A search among crystals that contain tungsten for a given density

To identify which of 9 crystals that contain tungsten has a density of 4.68 g/cm³, within 0.10 g/cm³, candidates are calculated singly with PBE in VASP. For every candidate, the mean atomic mass is known in advance, as listed here.

| candidate | structure | mean atomic mass (u) |
|---|---|---|
| LiW | Cmmm | 95.39 |
| WSn | NiAs type | 151.28 |
| HfW | Cmcm | 181.17 |
| PdW2Si5 | P1 | 76.82 |
| W3Si2 | P4/mmm | 121.54 |
| LiW | P6_3mc | 95.39 |
| NbWS4 | P-43m | 67.50 |
| Cr3W | Cu3Au type | 84.96 |
| ScW | P4/mmm | 114.40 |

In earlier results for crystals that contain tungsten, the density is mostly higher when the mean atomic mass is higher. This relation is used to select the next candidate. The search starts with Cr3W, which gives 10.77 g/cm³. The value lies above the target, so NbWS4, whose mean atomic mass is lower at 67.50 u, is calculated next. It gives 4.69 g/cm³. This crystal therefore meets the criterion, and the search stops after two runs.